For GaAlSb2 (Cm), we look for the strain along [100] under uniaxial stress that gives a volume per atom of 29.406 Å³ within 0.030 Å³, using PET-OMAD-S calculations in UPET. Runs are possible only at 0, +1.2, +2.4 and +3.6 %, and the search therefore stays within this set.

The first run, at +1.2 %, gives 29.022 Å³. The current value is too low. Since stretching a crystal usually gives it more volume, the search moves to +3.6 %, which gives 29.409 Å³. With this result inside the tolerance around the target of 29.406 Å³, the search concludes after two runs. Interpolating between the runs, we place exactly 29.406 Å³ at about +3.58 %.